### The density of PdSeS (P2_1/c) as a function of strain along [001] under uniaxial stress: locating the target

This part of the work searches over strain along [001] under uniaxial stress for PdSeS (P2_1/c) until its density matches 5.860 g/cm³ to within 0.004 g/cm³, using r2SCAN+rVV10 calculations in the unnamed plane-wave code. Runs are only possible at -1, -0.5, 0, +0.5 and +1 %.

We started at -1 % and got 5.900 g/cm³. Our current value is too high, and stretching a crystal usually lowers its density. That tells us which side to search, so the next setting was -0.5 %, giving 5.879 g/cm³.

Drawing a straight line through the last two results puts the target near -0.05 %. We ran the closest available setting, 0 %, and got 5.858 g/cm³. That is within the tolerance, so the search ends here after three runs.